At which thickness of a film with (010) faces does the band gap of CdGeN2 (Pna2_1) reach 2.13 eV, within 0.01 eV? Calculations with HSEsol+SOC in the unnamed plane-wave code answer this. Before these calculations, the structures had been relaxed with another method, HSE06. Calculations are available only at the following settings: 3.4, 6.9, 10.3 and 13.7 Å.

The first run, at 13.7 Å, gives 2.10 eV. Since the first run already sat at one end of the range of settings and its value was too low, the remaining candidates all lie on one side of it. Of these, 10.3 Å comes next, and it gives 2.11 eV. Since the last step helped but did not go far enough, the next run is at 6.9 Å. It gives 2.13 eV. That is close enough to 2.13 eV, and the search stops after three runs.